Finding a crystal with a chosen minimum direct gap among crystals of space group P-4m2

Among 9 crystals of space group P-4m2, one with a minimum direct gap of 2.640 eV (tolerance 0.070 eV) is sought. Each candidate is calculated separately, HSE06@PBE in GPAW. All geometries come from a prior relaxation with PBE.

The mean atomic mass is already known for every candidate:

```
candidate  mean atomic mass (u)
Zn2SeS                    60.45
Al2BiSb                   96.18
Si3Ge4Sn                  61.69
Al3InAs4                  61.93
SiPbC2                    64.83
LaNbO4                    49.30
Al2GaInP4                 45.30
Zr3HfS8                   59.05
MgZn5O6                   37.27
```

For crystals of space group P-4m2, earlier results link mean atomic mass and minimum direct gap: where the mean atomic mass is higher, the minimum direct gap is mostly smaller. This sets the order of the search.

The search starts at Si3Ge4Sn, which gives a minimum direct gap of 0.898 eV. To bring the value up, MgZn5O6 is chosen for its lower mean atomic mass (37.27 u). Result: 2.641 eV. This crystal meets the target within the tolerance. The search stops here.